## Target mean nearest-neighbour distance of AlAs (wurtzite) reached through the strain along [11-20] under uniaxial stress

The aim is a mean nearest-neighbour distance of 2.431 Å for AlAs (wurtzite), within 0.001 Å. The strain along [11-20] under uniaxial stress required is searched for with r2SCAN+D4 in VASP 6.6.1. No settings other than -3.6, -2.4, -1.2 and 0 % were considered in the runs.

The search is started at 0 %, which gives 2.448 Å. The result is too high, and stretching a crystal usually moves its atoms apart. The next setting is therefore -2.4 %, for which 2.431 Å is obtained. The target of 2.431 Å is met within the tolerance, and the search is stopped.